### Finding the share of Cd replaced by Mg that gives ZnCd4Se2S3 (Imm2) a chosen density

We want the density of ZnCd4Se2S3 (Imm2) to come to 4.31 g/cm³, give or take 0.10 g/cm³, by changing the share of Cd replaced by Mg. Each run is a calculation with PBEsol in VASP. Only the following settings are available for runs: 0, 37.5, 50, 87.5 and 100 %.

The first run, at 50 %, gives 4.11 g/cm³.

The first value lies below the target. To learn which way to move, we add a run at 0 %, giving 5.15 g/cm³.

The linear estimate from the last two runs is about 40 %. The nearest setting we can use is 37.5 %, and it yields 4.38 g/cm³.

This result is close enough to the target of 4.31 g/cm³, and we stop here after three runs.